We search 13 crystals of three elements for one with a maximum atomic spin moment of 5.5 μB within 0.2 μB, calculating the maximum atomic spin moment with PBE+U in VASP 6.6.1 for one candidate at a time. We use crystal structures that were previously relaxed with PBE. Earlier calculations provide the density of states near the Fermi level for every candidate, as the following table shows.

```
candidate         structure  DOS within 0.2 eV of the Fermi level (states/eV per atom)
SmLuIn2             Heusler                                                      2.334
MoGeO4                 Cmmm                                                      0.082
Ti2NbO6               P-3m1                                                      0.540
Mn3Cu2O5               R-3m                                                      0.372
Sr3Ni2O5               Immm                                                      0.223
TiVO4                 I-4m2                                                      0.607
TiIn3O6                  R3                                                      0.256
GaCuO2                 P3m1                                                      0.245
PrPd2Sb2             I4/mmm                                                      1.185
VAuO2                  R-3m                                                      0.423
SrRuO3     cubic perovskite                                                      0.403
Mn3Co2O5               R-3m                                                      0.988
Mn3Fe2O5               R-3m                                                      0.368
```

We rely on earlier results for crystals of three elements, in which a higher density of states near the Fermi level mostly accompanies a larger maximum atomic spin moment, to select among the candidates.

The search begins with Ti2NbO6, which yields 0.4 μB. This is too low, so we turn to a crystal with a higher density of states near the Fermi level: SmLuIn2, with 2.334 states/eV per atom, gives 5.5 μB. With this result, the search finds the crystal that matches the target of 5.5 μB.